### Matching a wanted band gap among crystals of three elements

My aim was a crystal with a band gap of 2.0 eV, within 0.1 eV, chosen from 10 crystals of three elements. I calculated each candidate's band gap in turn with r2SCAN in VASP. The structures themselves come from an earlier relaxation with r2SCAN+D3(BJ).

The mean atomic mass is already known for all candidates, as listed here:

| candidate | structure | mean atomic mass (u) |
|---|---|---|
| BiSbTe3 | C2/m | 142.71 |
| SnPbI6 | R3 | 135.91 |
| Bi2TeS2 | R-3m | 121.94 |
| PtTeSe | P6_3mc | 133.88 |
| Ga2SeS | R3m | 62.62 |
| Mo3TeSe5 | Cm | 90.03 |
| Bi8TeSe3 | P3m1 | 169.70 |
| GaN5O14 | I-4 | 18.19 |
| Nb4Te5S3 | Pm | 92.15 |
| NbW3S8 | Imm2 | 75.08 |

Earlier results offer a useful hint for crystals of three elements. Those with a higher mean atomic mass mostly have a smaller band gap, so I chose with that in mind. I started with Bi8TeSe3, which gives 0.0 eV. That is too low, so next comes a crystal with a lower mean atomic mass: Ga2SeS, with 62.62 u. It gives 1.7 eV. The value is too low, so the next candidate has a lower mean atomic mass: GaN5O14, at 18.19 u, giving 2.0 eV. That value is what I was looking for, so the search ends with this crystal.